# Setting the pressure so that GaAlN2 (Pmn2_1) has the required density

The density of GaAlN2 (Pmn2_1) is to be brought to 4.89 g/cm³, within 0.01 g/cm³, by choosing the pressure. Each run is a PBEsol calculation in VASP. The runs are restricted to 0, 2, 4 and 6 GPa, and no other settings are available.

We start at 0 GPa and obtain 4.75 g/cm³. The value so far is too low. Since pressure raises the density, the next setting to try is 2 GPa, which gives 4.79 g/cm³. A linear estimate from the last two runs puts the target near 7.0 GPa. We take the closest setting, 6 GPa, and obtain 4.88 g/cm³. That is close enough to the target, so we stop here.